A target maximum zone-centre phonon frequency without LO shift among crystals of four elements

Goal: a maximum zone-centre phonon frequency without LO shift of 304.2 cm⁻¹ (tolerance 20.0 cm⁻¹) among 11 crystals of four elements. Method: MACE-MPA-0+D3(BJ) in MACE, one candidate per run.

From earlier calculations I already have the bulk modulus for every candidate, as shown in the following table.

```
candidate    structure  bulk modulus (GPa)
BaZr2PbO6        Fm-3m                 163
Sr2ScNbO6        Fm-3m                 152
YInCO           P6_3mc                 116
LaGaBi2O6           R3                 107
CdHg4Te4S         Imm2                  40
Al3In3Sb5As       Pmm2                  54
LaYGeI2            R3m                  33
NaTaSO2         P4/mmm                 142
GaInCu2O4        P-3m1                 132
In4TeSe2S          R3m                  23
Y2GaInO6         P-6m2                 161
```

Earlier results for crystals of four elements show that those with a higher bulk modulus mostly have a higher maximum zone-centre phonon frequency without LO shift. I use this to guide the choice. My first calculation was for In4TeSe2S. It gave 250.7 cm⁻¹. Since the value falls short of the target, I took LaYGeI2, whose bulk modulus is higher at 33 GPa. The result was 196.8 cm⁻¹. Contrary to the rule of thumb, LaYGeI2 lies further from the target. The bulk modulus is evidently not all that counts, and I went on with further candidates. Since the value falls short of the target, I took Al3In3Sb5As, whose bulk modulus is higher at 54 GPa. The result was 305.5 cm⁻¹. This crystal is the one I was looking for.